Using VASP at the HSE06 level, we calculate the minimum direct gap of 11 crystals that contain barium one at a time until a value of 1.5 eV, within 0.1 eV, is found. Prior to these calculations, all structures were relaxed using r2SCAN. The table below lists the previously known mean atomic mass of each candidate.

| candidate | structure | mean atomic mass (u) |
|---|---|---|
| BaZn2AsP | P4mm | 74.8 |
| BaWS4 | I4_1/a | 74.9 |
| BaTi2PbO6 | P4/mmm | 53.6 |
| BaPbPI | Pmm2 | 125.6 |
| Ba3ZrTi2O9 | Pmm2 | 49.5 |
| BaTiO3 | P2_1/m | 46.6 |
| BaZrHfSnO6 | I-4 | 62.2 |
| Ba3ZrTi2O9 | Amm2 | 49.5 |
| Ba3Ti2SnO9 | Cmm2 | 51.4 |
| BaSe3 | P-42_1m | 93.6 |
| BaSrZnP2 | Cmc2_1 | 70.5 |

The choice of candidates is guided by the observation, from earlier results for crystals that contain barium, that a higher mean atomic mass tends to coincide with a smaller minimum direct gap.

1. The initial calculation, for Ba3Ti2SnO9, returns a minimum direct gap of 3.9 eV.
2. With the value too high, a higher mean atomic mass is sought, and BaSe3 (93.6 u) is selected. It returns 2.0 eV.
3. The result is above the target, so BaPbPI, with a higher mean atomic mass of 125.6 u, is calculated next and gives 1.5 eV.

This crystal thus satisfies the target, and the search ends after three runs in total.